The aim is to find the pressure at which the band gap of WMoTe2Se2 (P3m1) reaches 0.903 eV, within 0.005 eV. This is determined by calculations with HSE06@PBE in GPAW 26.7.0. The crystal structures used here had previously been relaxed with PBE+D3(BJ). Runs can be carried out at 0, 0.5, 1 and 1.5 GPa and at no other settings.

At 0 GPa, the first calculation yielded 0.979 eV. The first run was made at the extreme end of the available settings, and its result was too high. Only settings on one side therefore remain, and 0.5 GPa was taken next. It gave 0.948 eV. Joining the last two results by a straight line puts the target at roughly 1.23 GPa. At 1 GPa, the nearest available setting, the result was 0.920 eV. A linear estimate from the last two results places the target near 1.30 GPa. The closest available setting is 1.5 GPa, which gave 0.893 eV. It was found that 0.903 eV falls between the results for 1 GPa and 1.5 GPa, which are neighbouring settings, while neither result is within the tolerance. The search was therefore ended without a match. 1.5 GPa is the closest, at 0.893 eV. A linear estimate places the target at about 1.31 GPa.